The question addressed here is which of 8 crystals that contain tin reaches a mean nearest-neighbour distance of 2.78 Å, allowing a deviation of 0.01 Å. Candidates were calculated singly with PET-OMat-S in UPET.

The mean atomic mass is available for all candidates and is tabulated here.

```
candidate	mean atomic mass (u)
MnAuSn (half-Heusler)	123.54
CdSn2Cl6 (P-31m)	62.50
Si3Sn (Cmcm)	50.74
AuPtGe2Sn6 (P1)	124.96
RbLaSn2S6 (P4/mmm)	65.42
CrSnS4 (Cmmm)	49.82
Li2AgSn2 (I4_1/amd)	71.83
Sn2Pb6Te5Se3 (Amm2)	147.22
```

In earlier results for crystals that contain tin, crystals with a higher mean atomic mass have mostly shown a larger mean nearest-neighbour distance. This observation is used to choose among the candidates.

The value obtained for RbLaSn2S6, the starting candidate, is 2.73 Å. The next candidate is Li2AgSn2, selected for its higher mean atomic mass of 71.83 u, since the previous value was too low. Its result is 2.79 Å. The result falls within the tolerance, so this crystal is the one that was looked for, and the search ends after two runs.